Which of 10 crystals of space group R3m had an elastic constant C12 of 55.52 GPa, within 3.00 GPa? To find out, we calculated the elastic constant C12 of one candidate at a time, using MACE-MPA-0+D3(BJ) in MACE. Earlier calculations had given us the mean nearest-neighbour distance for each candidate. The table below lists them.

| candidate | mean nearest-neighbour distance (Å) |
|---|---|
| Mg2Zn5O7 | 1.9847 |
| ZnSnO3 | 2.0497 |
| MgZn4Te5 | 2.6623 |
| BeSnAs2 | 2.3729 |
| Cd3Hg2SeS4 | 2.5571 |
| MoTeSe | 2.6052 |
| WS2 | 2.4091 |
| AlGaIn3As5 | 2.5294 |
| ZnHgTeSe | 2.6140 |
| ZnBe3Se3S | 2.1988 |

We used a trend seen in earlier results for crystals of space group R3m: those with a larger mean nearest-neighbour distance mostly had a lower elastic constant C12. This guided which candidate we picked. We began with ZnSnO3 and obtained an elastic constant C12 of 156.23 GPa. We were above the target. Following the rule of thumb, we tried MgZn4Te5, whose mean nearest-neighbour distance of 2.6623 Å is larger. The result was 37.36 GPa. From a linear estimate through the last two points, the target lay near a mean nearest-neighbour distance of 2.5687 Å. The nearest candidate left was Cd3Hg2SeS4, with 2.5571 Å. Its result was 45.01 GPa. Using a linear estimate from the last two results, we expected the target at a mean nearest-neighbour distance of about 2.4126 Å. Among the remaining candidates, WS2 was nearest, at 2.4091 Å. It gave 56.06 GPa. The value lay within the tolerance, so this crystal was the one, and the search was complete after four runs.